Target: an in-plane stress of −3.45 GPa for Ti2NbCN2 (Amm2), within 0.80 GPa. Setting varied: biaxial strain in the (100) plane. Method: PBEsol in SIESTA. Keep in mind that the calculations are available at -1, -0.5, +0.5 and +1 % and at no other settings.

At +0.5 %, the result is 3.63 GPa.

At this point the result is too high. It is known that more stretching needs more tensile stress. Following that, the next run uses −0.5 %, and the value there is −3.88 GPa.

This falls inside the tolerance, so no further runs are needed. In total the search took two runs.

Exactly −3.45 GPa corresponds, by interpolation between the runs, to about −0.443 %.